# Locating a target density among crystals of two elements

Among 11 crystals of two elements, one with a density of 4.58 g/cm³ to within 0.30 g/cm³ is sought. Each candidate in turn is calculated with PBEsol in VASP.

For all candidates, the mean atomic mass is known beforehand. It is listed below.

```
candidate         mean atomic mass (u)
GdGa (CsCl type)                 113.5
CoPd (P3m1)                       82.7
AuSn (NiAs type)                 157.8
HfAl (Cmcm)                      102.7
V2Ga (I4/mmm)                     57.2
PtGe (P-3m1)                     133.9
Co9Pd5 (P3m1)                     75.9
AuPd (Fd-3m)                     151.7
V2Se5 (Pmmn)                      71.0
WSe2 (P4_2/mnm)                  113.9
SiGe (wurtzite)                   50.4
```

Among crystals of two elements, a higher mean atomic mass has mostly gone together with a higher density in earlier results, and the choice of candidates follows this trend.

First, GdGa is calculated. Its density comes out as 8.42 g/cm³. Since the value is too high, V2Se5 is chosen next for its lower mean atomic mass of 71.0 u. It yields 4.75 g/cm³. This crystal meets the target, and the search ends after two runs.